# Minimum direct gap across crystals of space group Pmm2: searching for a target value

Out of 12 crystals of space group Pmm2, the goal is one with a minimum direct gap of 0.87 eV, within 0.10 eV. Candidates are calculated one after another with PBEsol in GPAW 26.7.0.

From earlier calculations we already know the formation energy of each candidate:

```
candidate   formation energy (eV/atom)
ZnCdSnO3                       -1.1003
Ta2NbVO10                      -2.5810
TiPbSO2                        -1.8005
Al3GaAs2P2                     -0.4567
ZrHf3S8                        -1.3864
GaInAsP                        -0.2569
ZrPbBi2O6                      -1.6877
Li2HfPbSe4                     -1.0266
Na2Zn2TeC                       0.0946
Zr3TiO8                        -3.3706
KLaHf2O6                       -3.3024
Si5Ge6Sn                        0.0478
```

Looking at earlier results for crystals of space group Pmm2, the ones with a higher formation energy mostly show a smaller minimum direct gap, so the formation energy serves as a guide in the choice.

For KLaHf2O6, the first one tried, the minimum direct gap is 3.68 eV.

That is too high, so the next candidate should have a higher formation energy: GaInAsP, with -0.2569 eV/atom. It gives 0.27 eV.

A straight line through the last two results puts the target at a formation energy of about -0.7928 eV/atom. Of the remaining candidates, Li2HfPbSe4 comes nearest (-1.0266 eV/atom), and it gives 0.58 eV.

Fitting a straight line to the last two results gives a formation energy of about -1.7466 eV/atom. The remaining candidate closest to that is TiPbSO2 (-1.8005 eV/atom), and it comes out at 0.87 eV.

TiPbSO2 meets the target with 0.87 eV, after four runs.